The aim is to find, among 8 crystals of space group R-3m that contain selenium, one with a density of 4.9 g/cm³, within 0.1 g/cm³. Candidates are calculated one by one with PBE in VASP. The candidates and their known mean atomic masses:

<table>
<tr><th>candidate</th><th>mean atomic mass (u)</th></tr>
<tr><td>CdTeSe3</td><td>95.4</td></tr>
<tr><td>Al3Se2</td><td>47.8</td></tr>
<tr><td>Na2Ca2Se3</td><td>51.9</td></tr>
<tr><td>B3Se2</td><td>38.1</td></tr>
<tr><td>Zr3PdSe4</td><td>87.0</td></tr>
<tr><td>TiTe3Se</td><td>101.9</td></tr>
<tr><td>Li3Se2</td><td>35.8</td></tr>
<tr><td>Mg3CdSe4</td><td>62.7</td></tr>
</table>

Within crystals of space group R-3m that contain selenium, earlier results indicate that the density is mostly higher where the mean atomic mass is higher. This guides which candidate comes next.

Candidate one is CdTeSe3, at 5.5 g/cm³. Above the target. Next is Zr3PdSe4, whose mean atomic mass is lower at 87.0 u, giving 7.7 g/cm³. The value of Zr3PdSe4 went the wrong way, so the mean atomic mass does not settle the result on its own. The search continues. A lower mean atomic mass should lower the result, so B3Se2 (38.1 u) follows and gives 4.9 g/cm³. The search ends here. This crystal meets the target of 4.9 g/cm³.